At which share of S replaced by Se does the band gap of ZrS2 (CdI2 type) reach 0.75 eV, within 0.03 eV? This is answered by calculations with r2SCAN+D3(BJ) in the unnamed plane-wave code. We can perform runs at 0, 25, 50, 75 and 100 %, but at no other settings.

The first run, at 0 %, gives 1.17 eV.

The value obtained at the extreme setting used first is too high. This leaves only the settings on one side to be examined, beginning with 25 %, for which the calculation gives 1.02 eV.

From the last two results a linear estimate of 70 % follows. The nearest available setting to this is 75 %, which gives 0.73 eV.

With this the target of 0.75 eV is met within the tolerance, and the search is complete.

To close the protocol, the runs are listed below in the same order in which they were made.

| share replaced (%) | band gap (eV) |
|---|---|
| 0 | 1.17 |
| 25 | 1.02 |
| 75 | 0.73 |